**What biaxial strain in the (0001) plane gives AlGaIn2O6 (R3) the band gap we are after**

To find the biaxial strain in the (0001) plane at which AlGaIn2O6 (R3) has a band gap of 1.78 eV (within 0.02 eV), I did a series of PBEsol runs with Quantum ESPRESSO 7.5. We can run at 0, +1, +2 and +3 %, but not at anything in between or beyond those.

A first calculation at +1 % came out at 2.06 eV. Too high, then, though from one point there's no telling which way to go. I therefore did a second run at 0 %, which came out at 2.17 eV. A straight line through the last two runs reaches the target at about +3.5 %. The nearest available setting is +3 %, which gave 1.77 eV. That falls within the tolerance, so no further runs were needed.